Which of these 13 crystals that contain copper has a longitudinal speed of sound of 4.916 km/s, within 0.060 km/s? We find out by calculating one candidate after another with MACE-MPA-0 in MACE.

Earlier calculations give the mean nearest-neighbour distance for each candidate, as follows.

| candidate | structure | mean nearest-neighbour distance (Å) |
|---|---|---|
| CoNi6Cu | P4/mmm | 2.48 |
| ScGaCu2O4 | P-31m | 1.91 |
| Al2Co2Cu | P3m1 | 2.40 |
| Fe3NiCuPt | Pm | 2.55 |
| CoNi4Cu | Cm | 2.48 |
| CoCu5 | P-3m1 | 2.55 |
| Al2CuPt | P2_1 | 2.55 |
| Co2NiCu | Cm | 2.47 |
| Al8CoNi4Cu | P2/m | 2.44 |
| CuAgPt2 | P4/mmm | 2.76 |
| CuIr | P-3m1 | 2.62 |
| KLi2CuO2 | I4mm | 2.02 |
| AlIn2Cu3O6 | C2/m | 1.93 |

Among crystals that contain copper, a larger mean nearest-neighbour distance has mostly gone with a lower longitudinal speed of sound in earlier results, so the search uses that.

The first crystal calculated is CoNi6Cu. Result: 6.022 km/s. The result is above the target, so we move to a larger mean nearest-neighbour distance. CuAgPt2 has 2.76 Å and gives 3.801 km/s. The last two results, on a straight line, point to a mean nearest-neighbour distance of about 2.62 Å. CuIr is closest with 2.62 Å and gives 4.732 km/s. Since that is too low, we pick a crystal with a smaller mean nearest-neighbour distance, namely Fe3NiCuPt at 2.55 Å. It gives 4.885 km/s. That fits, so the search stops with this crystal after four runs.